At which biaxial strain in the (10-10) plane does the in-plane stress of Li2MgPb (P6_3/mmc) reach -0.880 GPa, within 0.100 GPa? I answer this question with calculations using SevenNet-0 in SevenNet. Calculations are available only at the following settings: -2.4, -1.2, +1.2 and +2.4 %.

A first calculation at -1.2 % yields -0.515 GPa. It is known that more stretching needs more tensile stress. With the current value too high, this points me towards -2.4 %, where the result is -0.933 GPa. That is close enough to -0.880 GPa, and the search is complete.